This section seeks the strain along [100] under uniaxial stress at which Zr3HfN4 (C2/m) attains a volume per atom of 12.086 Å³, to within 0.010 Å³, using PET-OMat-S as implemented in UPET 0.3.1. Calculations are available only at -2.4, -1.2, 0, +1.2 and +2.4 %, so the answer can be given only in terms of these settings.

A first calculation at 0 % gives a value of 12.021 Å³.

The value obtained so far is too low, and since stretching a crystal usually gives it more volume, the next run was placed at +2.4 %, which gave 12.143 Å³.

A linear estimate based on the last two runs puts the target near +1.3 %. Since the closest setting available is +1.2 %, the run is made there, with a result of 12.080 Å³.

The result is thus within the tolerance, which concludes the search after three runs.